**Using the share of Zn replaced by Cd to reach a target band gap for ZnO (zinc blende)**

Using r2SCAN in the unnamed plane-wave code, we will search for the share of Zn replaced by Cd at which the band gap of ZnO (zinc blende) comes to 0.770 eV, allowing a deviation of 0.050 eV. Before you choose, check which settings are available. The calculations exist only for 0, 25, 50 and 75 %.

To begin, a run at 50 % yields 0.370 eV. The value is too low. To learn which way to move, we need a second point, so we run at 75 % and get 0.200 eV. Because the last step took us away from the target, the next setting is 25 %, on the opposite side, giving 0.735 eV. Here the result matches the target of 0.770 eV within the tolerance, and the search ends.